Calculations with PET-OMat-S in UPET are used to find which of 10 crystals that contain iron has a longitudinal speed of sound of 5.051 km/s to within 0.050 km/s, treating one candidate at a time.

The mean atomic mass is already known for each candidate and is listed in the following table.

```
candidate     structure  mean atomic mass (u)
Lu2Fe3NiB4C2       C222                  53.6
FeCo2Ge         Heusler                  61.6
Lu2Fe3Si5          Ibam                  65.8
LaZnFeO4            R3m                  46.3
Fe2Co2NiPd3        P2/m                  75.9
Fe3CoNiPd            Cm                  65.3
Mn2Fe3Pd7          Fmmm                  85.2
MnFe2Ni5Ir4        Pmmm                 102.4
FeRu          CsCl type                  78.5
Fe2Co3Ag3          P4mm                  76.5
```

Among crystals that contain iron, earlier results indicate that a higher mean atomic mass mostly goes with a lower longitudinal speed of sound. The search uses this as a guide. The search starts with LaZnFeO4, for which the calculation gives 5.790 km/s. To bring the result down, a candidate with a higher mean atomic mass is needed. The next calculation is for Lu2Fe3Si5, with a mean atomic mass of 65.8 u, and gives 6.197 km/s. The value for Lu2Fe3Si5 lies further from the target than before, although the rule of thumb suggested otherwise. Factors other than the mean atomic mass therefore play a role. The search is continued. Because the result lies above the target, the choice falls on a crystal with a higher mean atomic mass, namely MnFe2Ni5Ir4 (102.4 u). The calculated value is 4.896 km/s. The result lies below the target. Moving to a lower mean atomic mass, the next candidate is Mn2Fe3Pd7 (85.2 u), which gives 4.594 km/s. Against the expected tendency, Mn2Fe3Pd7 takes the result further from the target. The mean atomic mass evidently does not determine the outcome alone, and the search goes on. As the value is too low, a candidate with a lower mean atomic mass is selected, namely Fe2Co2NiPd3, with 75.9 u. Its result is 5.019 km/s. This lies within the tolerance, and the crystal is accordingly the one being looked for.